We search 10 crystals that contain strontium for one with a shear modulus of 40 GPa, within 2 GPa. One candidate at a time is calculated with MACE-MPA-0 in MACE. Earlier calculations give the formation energy of each candidate, as listed below.

| candidate | structure | formation energy (eV/atom) |
|---|---|---|
| SrTi2PbO6 | Amm2 | -2.888 |
| Sr2ZrHfO6 | P2_1/c | -3.481 |
| SrMgO2 | P4/mmm | -2.503 |
| SrCaSn2O6 | P4/mmm | -2.285 |
| SrLi8CdB4O12 | P2/m | -2.397 |
| BaSrTiNbO6 | P4/nmm | -3.091 |
| SrCaNb2O6 | P4/mmm | -2.859 |
| BaSrPb2O6 | P4/mmm | -1.800 |
| Sr2SnPbO6 | Fm-3m | -2.047 |
| SrHfO3 | cubic perovskite | -3.523 |

Among crystals that contain strontium, a higher formation energy mostly goes with a lower shear modulus, as earlier results show. We use this to choose among the candidates.

The first candidate is SrCaNb2O6. Its shear modulus comes out as 68 GPa.

To lower the result, we choose a higher formation energy. The candidate Sr2SnPbO6 (-2.047 eV/atom) gives 39 GPa.

This crystal meets the target of 40 GPa within the tolerance. The search ends here, after two runs.